The question here is which of 9 crystals of two elements has a shear modulus of 29.78 GPa, within 3.00 GPa. We calculate the shear modulus for one candidate at a time, using AM05 in VASP. From earlier calculations, the mean nearest-neighbour distance of each candidate is already known. The values are listed below.

| candidate | structure | mean nearest-neighbour distance (Å) |
|---|---|---|
| GaN | P6_3/mmc | 1.903 |
| SiGe | wurtzite | 2.394 |
| NaBr | rock salt | 3.000 |
| SiGe | Pmc2_1 | 2.384 |
| Rb2O | antifluorite | 2.934 |
| CaB6 | Pm-3m | 1.863 |
| AlN | wurtzite | 1.891 |
| PbS | rock salt | 2.961 |
| ZnO | zinc blende | 1.978 |

In crystals of two elements, as earlier results show, the shear modulus mostly decreases as the mean nearest-neighbour distance becomes larger. This served as our guide in the search. The first candidate is SiGe (Pmc2_1), and its shear modulus comes out as 56.31 GPa. Too high, so we move to a larger mean nearest-neighbour distance. The candidate Rb2O has 2.934 Å and gives 8.75 GPa. Too low, so we move to a smaller mean nearest-neighbour distance. The candidate SiGe (wurtzite) has 2.394 Å and gives 55.92 GPa. After three runs, the search ends without a match. The results so far and the rule that guided the search both point to a wanted crystal with a mean nearest-neighbour distance between 2.394 Å and 2.934 Å, but none of the candidates not yet tried falls in that range. The closest result was that of Rb2O, at 8.75 GPa.